The aim was to find the thickness of a film with (100) faces at which the density of states near the Fermi level of Nb2AsP (Imm2) reached 0.598 states/eV per atom, within 0.010 states/eV per atom. Calculations with LDA in Quantum ESPRESSO were used to answer this. The workflow allowed runs at 5, 6.7, 8.4 and 10 Å and at no other settings.

A first calculation was made at 8.4 Å. The result was 0.694 states/eV per atom. The value was above the target. Since one run gave no direction, a second run followed at 10 Å, giving 0.595 states/eV per atom. This was within the tolerance of the target, and the search ended after two runs.